Here 8 crystals that contain caesium are screened for a volume per atom of 39.6 Å³, within 0.8 Å³. The volume per atom of each candidate is computed separately with SevenNet-0 in SevenNet. The candidates and their known mean atomic masses are listed below.

```
candidate            structure  mean atomic mass (u)
Cs2Ba3Sr3                  R3m                117.58
CsK3Ag2Bi2                  Pm                110.49
CsTlSnF6                  P3m1                 63.33
Cs6IBrO2                P4/mmm                103.63
Cs2CuAsCl6               Fm-3m                 61.70
CsRbSnBr4Cl2             I-4m2                 80.84
CsCaH3        cubic perovskite                 35.20
Cs2HgPdCl6              I4/mmm                 78.55
```

Within crystals that contain caesium, earlier results show a trend. Those whose mean atomic mass is higher mostly have a volume per atom that is larger. This trend guides which candidate is taken next.

The search starts with CsTlSnF6, which gives 20.9 Å³. A result that is too low calls for a higher mean atomic mass. The candidate CsK3Ag2Bi2 has 110.49 u. It yields 39.1 Å³. The result meets the target of 39.6 Å³ within the tolerance. This crystal is the one sought, and the search ends after two runs.